### Finding the share of Bi replaced by Sb that gives Bi2Se3 (single layer) the ionisation energy we want

For Bi2Se3 (single layer), we look for the share of Bi replaced by Sb that brings the ionisation energy to 5.69 eV, within 0.02 eV. Each run uses optB88-vdW in CP2K. The runs are limited to 0, 16.7, 66.7, 83.3 and 100 %, and nothing in between.

The first run, at 0 %, gives 6.16 eV. Starting at an end of the range, we get a value that is too high. That leaves one direction to search in. 66.7 % comes next and gives 5.78 eV. Fitting a straight line to the last two results, we land at roughly 82 %. The closest setting is 83.3 %, and there we get 5.75 eV. We're heading the right way and need to go further, so we run 100 % and get 5.70 eV. This one lands close enough to 5.69 eV, inside the tolerance, and the search ends.

Let's put every run in one table, in the order we made them.

| share replaced (%) | ionisation energy (eV) |
|---|---|
| 0 | 6.16 |
| 66.7 | 5.78 |
| 83.3 | 5.75 |
| 100 | 5.70 |